Calculations with r2SCAN, run in VASP 6.6.1, are used here to find which of 16 crystals that contain silicon has a bulk modulus of 259 GPa, within a tolerance of 9 GPa, testing one candidate at a time.

Here is the formation energy for each candidate, as found in earlier calculations.

```
candidate,formation energy (eV/atom)
ZrPdSi (Pnma),-1.0503
Co2SiGe3 (Pn-3m),-0.0991
PtRhSi (half-Heusler),-0.8638
SiGe (Cm),0.0130
NbSiAs (P4/nmm),-0.6503
CdSiAsP (I2_12_12_1),-0.2367
TiSiO4 (Cmmm),-3.0754
Si13Ge (R3),0.0023
SiGe2Pb (P-4m2),0.2044
FeSi (P2_13),-0.2796
SiO2 (C2/m),-2.8616
TiSi3O8 (Cmmm),-2.9577
SrAlSiH (P3m1),-0.5273
Hf2SiGeO8 (I-4m2),-3.1975
PdPtSi (half-Heusler),-0.7149
CoPtSi (half-Heusler),-0.5076
```

In earlier results for crystals that contain silicon, the formation energy and the bulk modulus have mostly moved in opposite directions, so that a higher formation energy meant a lower bulk modulus. The search follows this trend.

The first candidate is TiSiO4, whose bulk modulus comes out at 271 GPa. The result is above the target. Turning to a crystal with a higher formation energy, we pick SiO2 (-2.8616 eV/atom) and get 257 GPa. With this, the target of 259 GPa is met within the tolerance, and the search among the crystals is over.